## The longitudinal speed of sound of crystals that contain platinum and the search for a target value

Among 15 crystals that contain platinum, one with a longitudinal speed of sound of 4.88 km/s, within 0.06 km/s, is sought. Candidates are calculated one at a time with MACE-MPA-0 in MACE.

The table lists the volume per atom for each candidate, taken from earlier calculations.

```
candidate	structure	volume per atom (Å³)
PtRhSi	half-Heusler	15.07
Fe2Ni2PdPt3	Pmm2	13.80
MnFeNi5Pt	Immm	11.98
MnCo4Ni2Pt	I4/mmm	11.88
NiPt7	P2/m	15.22
PtSi5SnC5	P3m1	12.55
Al3CoNiPt	C2/m	12.84
Cu3Ag3Pt	Cmcm	15.15
PtIrMo6	Pm-3	15.50
Fe2CoNi3Pt2	Pmmm	12.58
Fe2CoPt	P4mm	12.90
Fe2Ni2Pt	Cm	12.52
PdPt3SiGe3	Pm	16.29
FeCo2Pt	Pmmm	12.60
FePdPt2	Pmmm	14.90
```

The choice rests on earlier results for crystals that contain platinum, in which a larger volume per atom mostly comes with a lower longitudinal speed of sound.

The search starts with Fe2CoPt, which gives 5.05 km/s.

That lies above the target. Choosing a larger volume per atom leads to Fe2Ni2PdPt3, at 13.80 Å³, which gives 4.92 km/s.

Its result matches the target of 4.88 km/s within the tolerance, and the search stops after two runs.